Using PBE+D3(BJ) in GPAW, we calculate the formation energy of 11 crystals that contain sulfur one after the other until one reaches -0.4521 eV/atom within 0.0200 eV/atom. Earlier calculations give the volume per atom of each candidate, as the following table lists.

```
candidate   structure  volume per atom (Å³)
Ti2Mo2SeS7       P3m1                18.064
TiMoTeS3         P3m1                19.176
SnSeS            C2/m                24.086
V2Mo2TeS7        P3m1                17.587
ReMo3S8          Pmm2                17.123
LiInS2           P3m1                22.243
ZrW3Se5S3        P3m1                19.815
Re3S4Cl           P-1                20.013
Ga5InSe4S2         Cm                24.387
W3SnSe2S6          Pm                19.341
NbWSe2S2         P3m1                19.137
```

Earlier results for crystals that contain sulfur show that those with a larger volume per atom mostly have a higher formation energy. This guides the choice of candidates.

For W3SnSe2S6, our first candidate, the calculation yields -0.5503 eV/atom. Since the result falls short of the target, the next candidate has a larger volume per atom. We take Re3S4Cl (20.013 Å³) and find -0.6788 eV/atom. Here Re3S4Cl departs from the expected trend and moves away from the target, so more than the volume per atom matters. The search continues. We are below the target and move to SnSeS, whose volume per atom of 24.086 Å³ is larger. This gives -0.4573 eV/atom. The result meets the target of -0.4521 eV/atom, so this crystal is the one sought.